Determination of the pressure that gave AlGaSbAs (R3m) the wanted density

Calculations with PBE in CP2K were run to find the pressure that brought the density of AlGaSbAs (R3m) to 4.60 g/cm³ within 0.01 g/cm³. The available runs covered 0, 1, 2 and 3 GPa, and nothing in between or beyond.

The search started at 0 GPa, which gave 4.52 g/cm³.

Because pressure raises the density, and because the value so far was too low, the search continued with 1 GPa. This run gave 4.60 g/cm³.

The result met the target of 4.60 g/cm³ within the tolerance, so no further runs were made.